### Finding the biaxial strain in the (001) plane that gives In4AsP3 (Cm) a chosen minimum direct gap

We want to find the biaxial strain in the (001) plane at which In4AsP3 (Cm) has a minimum direct gap of 0.329 eV, give or take 0.008 eV. To do so, we run calculations with PBEsol in VASP. Only the following settings can be computed: 0, +0.5, +1 and +1.5 %.

A first calculation at 0 % yields 0.344 eV. The first run already used a setting at one end of the available range, and its result came out too high. That leaves only settings on one side to try, so the next run uses +1 %. It gives 0.247 eV. Since the runs at 0 % and +1 % bracket the target, we try +0.5 %, which lies between them, and get 0.303 eV. The target of 0.329 eV lies between the results for 0 % and +0.5 %, two neighbouring settings, but neither of them comes within the tolerance. The closer of the two is 0 %, with 0.344 eV. A straight line drawn between the two results would reach the target at about +0.18 %.